The aim is to find the pressure at which the mean nearest-neighbour distance of AlPO4 (P3_121) reaches 1.573 Å, within 0.001 Å. This is determined by calculations with PBEsol in GPAW 26.7.0. Runs can be performed at 0, 5, 10 and 15 GPa, and at no other setting.

The search starts at 0 GPa, with a result of 1.579 Å. It is known that pressure usually brings the atoms closer together. As the value was too high, the search moved to 5 GPa, and the result was 1.576 Å. A linear estimate based on the last two runs points to about 10.0 GPa, and the nearest available setting, 10 GPa, yields 1.573 Å. This lies within the tolerance of the target value, and the search ends here.